At which pressure does the lattice parameter a of In5Sb2As2P (R3m) reach 4.4256 Å, within 0.0040 Å? This is determined by calculations with SevenNet-0 in SevenNet 0.13.0. No settings other than 0, 0.5, 1 and 2 GPa were considered in the calculations.

The search is started at 0 GPa, where 4.4545 Å is obtained. The next run used 1 GPa, which gave 4.4140 Å. This setting was chosen on the side indicated by physics, since pressure usually shortens the lattice parameters and the preceding value was too high. By a linear estimate from the last two runs, the target lies at about 0.71 GPa. The run is made at the nearest available setting, 0.5 GPa, and gives 4.4336 Å. The closest result, 4.4336 Å, was obtained with 0.5 GPa, but it lies outside the tolerance, as does the result for the other neighbouring setting. Of the two settings, 0.5 GPa and 1 GPa, neither reaches 4.4256 Å, which lies between their results. Linear interpolation gives about 0.70 GPa.